Tuning the volume per atom of MgFe4NiO8 (R3m) through the biaxial strain in the (0001) plane

The aim is to find the biaxial strain in the (0001) plane that brings the volume per atom of MgFe4NiO8 (R3m) to 10.04 Å³ within 0.01 Å³. We calculate this with rigid-ion Morse in LAMMPS 22 Jul 2025. We compute this quantity only at -2.4, -1.6, -0.8 and 0 %.

We start at 0 % and obtain 10.13 Å³.

So far the value is too high. The known trend that stretching a crystal usually gives it more volume points toward -0.8 %, and the run there produces 10.04 Å³.

With this value inside the tolerance around the target of 10.04 Å³, the search concludes.